**A screen of crystals that contain magnesium by band gap**

The aim is to find, among 12 crystals that contain magnesium, a crystal whose band gap is 0.96 eV to within 0.08 eV. Candidates were calculated one after another using r2SCAN in GPAW.

The table below gives, for each candidate, the formation energy obtained in earlier calculations.

| candidate | structure | formation energy (eV/atom) |
|---|---|---|
| Mg4PbSb2P2 | P4/mmm | -0.32 |
| Mg7Zn | P-6m2 | 0.01 |
| Lu2MgC2 | P-3m1 | -0.18 |
| Mg2Zn2Te3Se | Fmm2 | -0.87 |
| Mg5CdO6 | P4/mmm | -2.60 |
| Mg3Sb2P4 | P-43m | -0.17 |
| MgCdCu2O4 | Pm | -1.20 |
| MgNi2Sn | Heusler | -0.23 |
| MgHF | P4/nmm | -1.91 |
| Mg2CdSe2S | Cmc2_1 | -1.28 |
| MgZrS3 | Cm | -1.67 |
| MgSiP2 | I-42d | -0.53 |

Among crystals that contain magnesium, a higher formation energy has in earlier results mostly gone together with a smaller band gap, and the search makes use of this.

The search begins with MgCdCu2O4, which gives 0.00 eV. The value lies below the target. MgHF, whose formation energy is lower at -1.91 eV/atom, is therefore calculated next and gives 1.96 eV. Linear estimate from the last two results: a formation energy of about -1.55 eV/atom. The closest remaining candidate is MgZrS3, at -1.67 eV/atom. It gives 0.74 eV. With three runs completed, the search is closed without a result. The wanted crystal is expected to have a formation energy somewhere between -1.91 eV/atom and -1.67 eV/atom, according to the results and the rule followed throughout, and no untried candidate meets this condition. The closest value was 0.74 eV, found for MgZrS3.